Finding the strain along [111] under uniaxial stress that gives Si (diamond) a chosen minimum direct gap

For Si (diamond), the task is to locate the strain along [111] under uniaxial stress that gives a minimum direct gap of 2.971 eV, with a tolerance of 0.020 eV. The runs are done with HSE06 in Quantum ESPRESSO 7.5. The geometries entering these calculations come from an earlier relaxation with r2SCAN. We cannot choose the setting freely, because runs are possible only at -3, -2, -1 and 0 %.

A first calculation at 0 % yields 3.319 eV. Since the first run, made at the end of the range, gave a value that was too high, every setting that could lower it lies on the same side. We take -2 % next and find 3.082 eV.

Drawing a straight line through the last two results, we expect the target near -2.9 %. We run the closest available setting, -3 %, and obtain 2.961 eV. This result is close enough to the target of 2.971 eV, and the search stops after three runs.